Determination of the biaxial strain in its plane yielding a specified film height for NbTe2 (single layer)

For NbTe2 (single layer), the biaxial strain in its plane that brings the film height to 3.655 Å within 0.005 Å was sought through calculations with PET-MAD-S 1.6 in UPET 0.3.1. The settings available for the runs are limited to -1.2, 0, +1.2 and +2.4 %.

The calculation at 0 %, the first of the series, gave 3.686 Å. The result exceeds the target. Since one run cannot indicate the direction, a further run was made at -1.2 %, which yielded 3.721 Å. According to a straight line through the two latest results, the target lies at about +1.1 %. At +1.2 %, the nearest possible setting, 3.652 Å was obtained. As this falls within the tolerance, no further settings were examined.